This search looked for a crystal among 8 films with (110) faces with an electron affinity of 4.52 eV, within 0.10 eV. The electron affinity was computed one candidate at a time, with PBE in GPAW. Before the search, the mean nearest-neighbour distance of each candidate was collected from earlier calculations:

| candidate | crystal structure | film | mean nearest-neighbour distance (Å) |
|---|---|---|---|
| Sr3Ca6BiSb2P3(110) | – | 9 Å, Sb at the surface | 2.9197 |
| PtF4(110) | Fdd2 | 6.8 Å | 1.9192 |
| GaAlP2(110) | I-42d | 9.6 Å | 2.3678 |
| RbKIBr(110) | P4/mmm | 7.1 Å | 3.4820 |
| AlCuTe2(110) | I-42d | 8.6 Å | 2.5710 |
| BaTe(110) | rock salt | 5.0 Å | 3.3240 |
| SiS2(110) | I-42d | 7.6 Å | 2.0837 |
| BSb(110) | zinc blende | 7.5 Å | 2.2351 |

Earlier results showed a trend for films with (110) faces: those with a larger mean nearest-neighbour distance mostly had a smaller electron affinity. This guided which candidate was tried. The first calculation was for AlCuTe2(110), and the result was 4.03 eV. The value was too low. The next candidate therefore had a smaller mean nearest-neighbour distance: GaAlP2(110), with 2.3678 Å, which gave 4.48 eV. The result was within the tolerance, so this crystal was the one looked for.